This section follows a search for the thickness of a film with (110) faces that brings the mean nearest-neighbour distance of NaF (rock salt) to 2.280 Å, with a tolerance of 0.002 Å, based on PBEsol runs in GPAW 26.7.0. Runs are available at 6.6, 9.8, 13.1 and 16.4 Å and at no other settings, which means the setting in question can only be one of these.

At 6.6 Å, the first value obtained is 2.237 Å. The first run sat at one end of the available settings, and its value came out too low. That left settings on one side only, so the search moved to 13.1 Å, which gave 2.279 Å. That is close enough to 2.280 Å to fall within the tolerance, and no further runs were needed.